At what pressure does AuSb2 (Pa-3) have a mean nearest-neighbour distance of 2.7324 Å, within 0.0040 Å? This is determined by calculation, using PET-OMAD-S in UPET 0.3.1. Calculations can only be run at the following settings: 0, 2, 4 and 8 GPa.

The first run, at 4 GPa, gives 2.7254 Å. The result stands too low, and pressure usually brings the atoms closer together. On that basis 2 GPa is chosen next and gives 2.7446 Å. No setting meets the tolerance. The target of 2.7324 Å lies between the results for 2 GPa and 4 GPa, which are neighbouring settings, but neither is close enough. The nearer is 4 GPa, at 2.7254 Å. A straight line between the two results reaches the target at about 3.3 GPa.